Finding the pressure that gives MgZn2O3 (R3) its target volume per atom

The question for MgZn2O3 (R3) is at which pressure its volume per atom reaches 11.91 Å³, within 0.06 Å³. We answer it with SevenNet-0 calculations in SevenNet 0.13.0. For this study, runs are limited to 0, 5, 10 and 15 GPa, with nothing in between.

The first run, at 0 GPa, gives 12.35 Å³. So far the result is too high. We know that pressure lowers the volume per atom, so that points to 10 GPa as the next setting. It gives 11.54 Å³.

A linear estimate from the last two points puts the target near 5.4 GPa, so we run the closest setting, 5 GPa, and get 11.91 Å³. That result is within the tolerance, which wraps up the search after three runs.